### Screening crystals that contain aluminium for a target formation energy

We sought, among 11 crystals that contain aluminium, a crystal with a formation energy of −0.360 eV/atom to within 0.020 eV/atom. Candidates were calculated one after another with PET-OMat-S using UPET.

As a starting point, the table below lists the mean nearest-neighbour distance of each candidate as obtained in earlier calculations.

```
candidate,structure,mean nearest-neighbour distance (Å)
Al3Ga3As2PN3,P31m,2.0692
Na2Al2SiAs,P4mm,2.7554
TaAl2W3Mo2,C2,2.5769
Mn2AlP,P2_1,2.2949
NbAl2,I4/mmm,2.7491
Al2CoNi,I4/mmm,2.4679
AlNi,Pmmn,2.4565
TaMnAlRh,F-43m,2.6396
Al4W,I4/m,2.6695
AlGa3In2P6,Pm,2.4141
AlIn5Sb6,P3m1,2.8252
```

Earlier results for crystals that contain aluminium show that those with a larger mean nearest-neighbour distance mostly have a higher formation energy. This trend was used to guide the choice among the candidates.

For TaAl2W3Mo2, the first candidate, the calculation yields −0.109 eV/atom. Since the result is too high, Mn2AlP, whose mean nearest-neighbour distance is smaller at 2.2949 Å, was calculated next, giving −0.418 eV/atom. A straight line through the two most recent results meets the target at a mean nearest-neighbour distance near 2.3478 Å. The nearest remaining candidate, AlGa3In2P6 with 2.4141 Å, gives −0.373 eV/atom. With the tolerance met, this crystal is identified as the one sought.